Calculations with r2SCAN in GPAW are used to find the strain along [0001] under uniaxial stress at which the band gap of MgZnSe2 (P3m1) matches 2.06 eV, with a tolerance of 0.01 eV. Runs were possible at 0, +1.5, +3 and +4.5 % only, and the discussion below is confined to these settings.

A first run is made at 0 %, yielding 2.25 eV. With the initial run placed at the end of the range and its result lying above the target, every remaining candidate setting lies on a single side. Of these, +1.5 % is taken next, and it gives 2.20 eV. The straight line defined by the last two results crosses the target at roughly +5.7 %. The run at +4.5 %, the nearest setting, gives 2.06 eV. With this result, the target of 2.06 eV is met within the tolerance, and the search concludes after three runs.